## How to pick, from crystals of space group R3m that contain tin, a crystal with a chosen mean nearest-neighbour distance

Which of 15 crystals of space group R3m that contain tin has a mean nearest-neighbour distance of 2.5160 Å, within 0.0300 Å? We calculate the mean nearest-neighbour distance with SevenNet-l3i5 in SevenNet, one candidate at a time.

Before starting, it helps to list what we already know: the mean atomic mass of every candidate.

| candidate | mean atomic mass (u) |
|---|---|
| CaZrPd2Sn2 | 96.9 |
| SnPbTeS | 121.4 |
| MgSnN2 | 42.8 |
| ZrHf2SnO8 | 57.9 |
| SiGe2Sn | 73.0 |
| SiGeSn2 | 84.5 |
| SnGeSiC | 57.9 |
| Mg2Sn2As3 | 73.0 |
| Ge2SnPb | 117.8 |
| HgGeSnO | 102.0 |
| ZrHf2SnS8 | 68.6 |
| ZrHf2SnSe8 | 99.9 |
| Sn4SeS7 | 64.9 |
| Si9Sn7 | 67.7 |
| HgSiSnO | 90.8 |

When we look at earlier results for crystals of space group R3m that contain tin, a higher mean atomic mass tends to go with a larger mean nearest-neighbour distance. That gives us a sensible way to choose.

First up is ZrHf2SnSe8, for which we obtain 2.7479 Å. We are above the target, so we go to SiGeSn2, whose mean atomic mass of 84.5 u is lower. This gives 2.6149 Å. Too high. The next candidate should have a lower mean atomic mass, so we take SiGe2Sn, at 73.0 u, and get 2.4867 Å. This is within the tolerance of the target, so this crystal is the one we were looking for.